### Finding the share of Se replaced by S that gives GaSe (single layer) a chosen mean nearest-neighbour distance

The question here is which share of Se replaced by S sets the mean nearest-neighbour distance of GaSe (single layer) to 2.333 Å, within 0.004 Å, and we answer it with LDA calculations in CP2K 2026.2. The available settings are 0, 16.7, 66.7, 83.3 and 100 %, and no others.

The search begins at 100 %, where the result is 2.316 Å. A first result below the target at the outermost setting leaves only one direction open. The search therefore turns to 66.7 % and finds 2.334 Å. This is close enough to the target of 2.333 Å, which ends the search after two runs.